Using PBE in GPAW, we calculate the volume per atom of candidates from a set of 12 crystals of two elements, one at a time, until one lies within 0.9 Å³ of 26.0 Å³. Each candidate comes with a known mean atomic mass, listed below.

```
candidate    structure  mean atomic mass (u)
HfTe2        CdI2 type                 144.6
YHg          CsCl type                 144.7
NdSb         rock salt                 133.0
HoSe         rock salt                 122.0
PbO2            rutile                  79.7
CuO             P4/mmm                  39.8
AlRu         CsCl type                  64.0
LaAs            P4/mmm                 106.9
ScS          rock salt                  38.5
WC             WC type                  97.9
SmS        zinc blende                  91.2
Ag2O             Pn-3m                  77.2
```

We can use a trend from earlier results here. For crystals of two elements, those with a higher mean atomic mass mostly also have a larger volume per atom. Our first candidate, CuO, gives a volume per atom of 11.6 Å³. To bring the result up, we choose WC, whose mean atomic mass of 97.9 u is higher. Its result is 10.5 Å³. The result for WC breaks the rule of thumb, a reminder that the mean atomic mass is not the only factor. The search continues. Since the result is too low, the next candidate should have a higher mean atomic mass. We take YHg (144.7 u) and get 25.9 Å³. This is the crystal we were looking for, so the search stops here.